At which thickness of a film with (0001) faces does Zr (P6/mmm) have a density of states near the Fermi level of 1.186 states/eV per atom, to within 0.020 states/eV per atom? We address this with PBE calculations in FLEUR MaX-R8.1. Before these calculations, all structures had been relaxed with PBEsol. Calculations could be carried out at 5.2, 8.3, 11.4 and 14.5 Å and at no other settings.

A first calculation at 5.2 Å returns 1.476 states/eV per atom.

Since the first setting lies at one end of the range, a result that is too high leaves only one side open. The search moves to 8.3 Å. This run gives 1.351 states/eV per atom.

The last step went the right way but not far enough. The next run is at 11.4 Å, further on. It gives 1.188 states/eV per atom.

This value meets the target of 1.186 states/eV per atom within the tolerance. The search is complete.